# Search over biaxial strain in the (11-20) plane for a target density of GaAlN2 (P3m1)

I searched for the biaxial strain in the (11-20) plane that gave GaAlN2 (P3m1) a density of 4.61 g/cm³ within 0.01 g/cm³, calculating each setting with r2SCAN in VASP. The set of settings open to calculation was -1, 0, +1 and +2 %, and nothing else.

My first run was at 0 %. It gave 4.74 g/cm³.
The result so far was too high, and stretching a crystal usually lowers its density. That pointed to +1 % as the next setting, which gave 4.67 g/cm³.
Drawing a straight line through the last two results put the target at roughly +1.9 %, so I ran the closest available setting, +2 %. It gave 4.61 g/cm³.
The result was within the tolerance, which ended the search after three runs.